Search among crystals that contain molybdenum for a specified maximum zone-centre phonon frequency without LO shift

The aim is to identify, among 11 crystals that contain molybdenum, one whose maximum zone-centre phonon frequency without LO shift equals 581.03 cm⁻¹ within 10.00 cm⁻¹. Each candidate is calculated separately in UPET using PET-MAD-S 1.6. The following table lists the bulk modulus of the candidates, taken from previous calculations.

| candidate | structure | bulk modulus (GPa) |
|---|---|---|
| Ti4MoC2N3 | R3m | 258 |
| Nb2MoN3 | Cmcm | 257 |
| Ti2MoN3 | P-3m1 | 270 |
| Ti2Mo2CN | Imm2 | 213 |
| Zr3WMo2N6 | P3m1 | 269 |
| WMoSi4 | Cmme | 196 |
| WMoAs2P2 | Cm | 152 |
| Li2MoGeSe6 | R-3 | 47 |
| Ta2Mo2Si7Ge | P4mm | 172 |
| Zr2Mo2C3N | R-3m | 263 |
| W2MoSi6 | C2/m | 198 |

Earlier results for crystals that contain molybdenum show that those with a higher bulk modulus mostly have a higher maximum zone-centre phonon frequency without LO shift. This trend guides the choice of the next candidate. The initial calculation, for Ta2Mo2Si7Ge, returns 406.96 cm⁻¹. This lies below the target. With its higher bulk modulus of 269 GPa, Zr3WMo2N6 is calculated next and gives 534.56 cm⁻¹. Too low. The search turns to Ti2MoN3, whose bulk modulus of 270 GPa is higher, and finds 586.75 cm⁻¹. This lies within the tolerance around the target of 581.03 cm⁻¹, so this crystal is the one sought. The search required three runs.